This search asks which of 10 films with (11-20) faces that contain nitrogen has a band gap of 1.119 eV, within 0.100 eV. We calculate the band gap with PBEsol in VASP, one candidate at a time.

The following table lists the mean nearest-neighbour distance for each candidate, taken from earlier calculations.

<table>
<tr><th>candidate</th><th>crystal structure</th><th>film</th><th>mean nearest-neighbour distance (Å)</th></tr>
<tr><td>AlBN2(11-20)</td><td>R3m</td><td>5.7 Å</td><td>1.549</td></tr>
<tr><td>VN(11-20)</td><td>wurtzite</td><td>8.9 Å</td><td>1.847</td></tr>
<tr><td>TaNbN(11-20)</td><td>P3m1</td><td>6.2 Å</td><td>2.075</td></tr>
<tr><td>BN(11-20)</td><td>wurtzite</td><td>10.2 Å</td><td>1.511</td></tr>
<tr><td>AlBAsN(11-20)</td><td>R3m</td><td>6.5 Å</td><td>1.718</td></tr>
<tr><td>ScInPN(11-20)</td><td>R3m</td><td>3.8 Å</td><td>2.129</td></tr>
<tr><td>B2PN(11-20)</td><td>R3m</td><td>5.8 Å</td><td>1.573</td></tr>
<tr><td>MgGeN2(11-20)</td><td>R3m</td><td>6.4 Å</td><td>1.846</td></tr>
<tr><td>TiN(11-20)</td><td>–</td><td>7 Å, Ti at the surface</td><td>2.015</td></tr>
<tr><td>Sc2AlGaN4(11-20)</td><td>P3m1</td><td>8.3 Å</td><td>1.936</td></tr>
</table>

Among films with (11-20) faces that contain nitrogen, a larger mean nearest-neighbour distance mostly goes with a smaller band gap, according to earlier results. The search uses this to pick candidates. For MgGeN2(11-20), the first candidate, the calculation yields 1.002 eV. That is too low, so the next candidate has a smaller mean nearest-neighbour distance: AlBAsN(11-20), at 1.718 Å. It gives 1.104 eV. That matches the target of 1.119 eV within the tolerance, and the search ends after two runs.